We want the biaxial strain in the (001) plane that brings the volume per atom of Hf5TaN6 (Amm2) to 11.70 Å³. A deviation of up to 0.02 Å³ is accepted. The runs use SevenNet-0, in SevenNet 0.13.0. Runs are only possible at -1.6, -0.8, 0, +0.8 and +1.6 %.

The first run is at 0 %. It gives 11.53 Å³. The current value is too low. It is known that stretching a crystal usually gives it more volume. This points towards +0.8 %, which gives 11.62 Å³. A straight line through the last two runs reaches the target at about +1.51 %. The nearest setting available is +1.6 %. It gives 11.71 Å³. The target is met, so the search finishes.